Tuning the density of states near the Fermi level of Ti2SiGe (Pmmm) by share of Ti replaced by Hf

This search varies the share of Ti replaced by Hf for Ti2SiGe (Pmmm). The target is a density of states near the Fermi level of 0.562 states/eV per atom, give or take 0.009 states/eV per atom. The calculations use PBE in CP2K 2026.2. Calculations can be done for 0, 25, 50, 75 and 100 % and for no other setting.

A run at 100 % comes first. It gives 0.472 states/eV per atom. The first run sat at the edge of the available settings. Its value came out too low. All remaining candidates lie on one side, and 75 % is next. It yields 0.535 states/eV per atom. The value moved toward the target but did not reach it. A run further on, at 50 %, gives 0.581 states/eV per atom. Neither 50 % nor 75 % gives a result within the tolerance. Their results lie on either side of 0.562 states/eV per atom. Of the two, 50 % comes closer, with 0.581 states/eV per atom. A straight line through both results meets the target at about 60 %.

The table below lists all runs in the order they were made.

| share replaced (%) | DOS within 0.4 eV of the Fermi level (states/eV per atom) |
|---|---|
| 100 | 0.472 |
| 75 | 0.535 |
| 50 | 0.581 |